We seek the strain along [001] under uniaxial stress that brings the maximum zone-centre phonon frequency without LO shift of YZrHf2 (Pmm2) to 162.7 cm⁻¹. The tolerance is 0.5 cm⁻¹. Calculations use r2SCAN in the unnamed plane-wave code. Calculations are available only at 0, +1.2, +2.4 and +3.6 %.

The search begins at +1.2 %, with a result of 170.3 cm⁻¹. Too high so far. With one run, the way is unclear. We test 0 %, which gives 173.0 cm⁻¹. Drawing a straight line through the last two results points to about +4.6 %. At the nearest setting, +3.6 %, the result is 162.9 cm⁻¹. This is within the tolerance of the target, so the search stops.